# Search over strain along [111] under uniaxial stress for the target volume per atom of Ni2CuSn (Heusler)

The goal is the strain along [111] under uniaxial stress that brings the volume per atom of Ni2CuSn (Heusler) to 13.520 Å³, with a tolerance of 0.020 Å³. The runs use PBE in VASP 6.6.1. For this question, the workflow performs runs at -2.4, -1.2, 0, +1.2 and +2.4 % and at no intermediate setting.

The search begins at +2.4 %, with a result of 13.605 Å³. The current result is too high, and stretching a crystal usually gives it more volume. The next run therefore uses +1.2 % and yields 13.530 Å³. That is within the tolerance, which ends the search after two runs.